The search covers 10 films that contain germanium, with the aim of finding an electron affinity of 4.618 eV (tolerance 0.050 eV). Candidates were calculated one after another with PBEsol in GPAW 26.7.0.

The mean nearest-neighbour distance of each candidate, taken from earlier calculations, is listed below.

| candidate | crystal structure | film | mean nearest-neighbour distance (Å) |
|---|---|---|---|
| Sc2GeS4(100) | I-4m2 | 7.8 Å | 2.465 |
| TiGe2O6(001) | C2/c | 10.5 Å | 1.784 |
| In2Ge2O7(110) | C2/m | 15.7 Å | 1.839 |
| Ge4Te2SeS(010) | Cm | 10.0 Å | 2.553 |
| Ge2SnTe2Se(010) | Cm | 6.3 Å | 2.675 |
| Ge3Sn2Te3Se2(010) | Cm | 8.3 Å | 2.706 |
| CdGeP2(110) | I-42d | 4.0 Å | 2.313 |
| GeS2(110) | I-42d | 11.8 Å | 2.188 |
| ZnGeP2(110) | I-42d | 7.7 Å | 2.301 |
| SiGeO4(001) | P-42_1m | 5.6 Å | 1.702 |

The choice of candidates relied on earlier results for films that contain germanium, in which the electron affinity is mostly smaller where the mean nearest-neighbour distance is larger. First, Ge4Te2SeS(010) was calculated. The result is 4.171 eV. Since the value falls short of the target, CdGeP2(110) was taken next because of its smaller mean nearest-neighbour distance of 2.313 Å. The result is 4.424 eV. A straight line through the last two results puts the target at a mean nearest-neighbour distance of about 2.129 Å. Of the remaining candidates, GeS2(110) (2.188 Å) comes nearest and gives 4.613 eV. This crystal meets the criterion, and the search stops here.